# Identifying a crystal with a specified maximum gap near the Fermi level among boron-doped crystals

Which of 10 boron-doped crystals has a maximum gap near the Fermi level of 3.6 eV, within 0.1 eV? Candidates are calculated one at a time with PBE in Quantum ESPRESSO. The following table gives the distance to the site's neighbours of every candidate. These values come from earlier calculations.

```
candidate,crystal structure,defect,mean distance to neighbours (Å)
TiSi4C5,R3m,"B-doped, cell of 40 atoms",1.99
GaAlP2,P-4m2,"B-doped, cell of 24 atoms",2.06
Zn6SeS5,P3m1,"B-doped, cell of 36 atoms",1.98
Si5GeN8,I-4,"B-doped, cell of 28 atoms",1.61
Si3GeO8,Cmmm,"B-doped, cell of 24 atoms",1.95
Si,diamond,"B-doped, cell of 32 atoms",2.07
NbSi2BiO8,I-4m2,"B-doped, cell of 36 atoms",1.70
GaAlN2,P3m1,"B-doped, cell of 36 atoms",1.66
SiSnC2,P6_3mc,"B-doped, cell of 32 atoms",2.09
Si4GeC5,Cm,"B-doped, cell of 30 atoms",1.96
```

The choice was guided by earlier results for boron-doped crystals, in which a larger distance to the site's neighbours mostly comes with a smaller maximum gap near the Fermi level.

For the first candidate, B-doped Zn6SeS5, the result is 1.2 eV. Because the result is too low, B-doped GaAlN2 is calculated next, as its distance to the site's neighbours of 1.66 Å is smaller. It gives 2.8 eV. The result is too low, so a crystal with a smaller distance to the site's neighbours is chosen next: B-doped Si5GeN8, with 1.61 Å. It gives 3.6 eV. The result matches the target of 3.6 eV, so this is the crystal sought. The search took three runs.